This section follows a search for the thickness of a film with (110) faces that brings the mean nearest-neighbour distance of CdO (zinc blende) to 2.1948 Å, with a tolerance of 0.0030 Å, based on MACE-MPA-0 runs in MACE 0.3.16. Runs are available at 3.6, 7.3, 10.9 and 14.6 Å and at no other settings, which means the setting in question can only be one of these.

The initial run is made at 7.3 Å and gives 2.1652 Å.

Being too low, this value calls for a second run to settle the direction, made at 14.6 Å and giving 2.1950 Å.

The result is within the tolerance of the target, which concludes the search.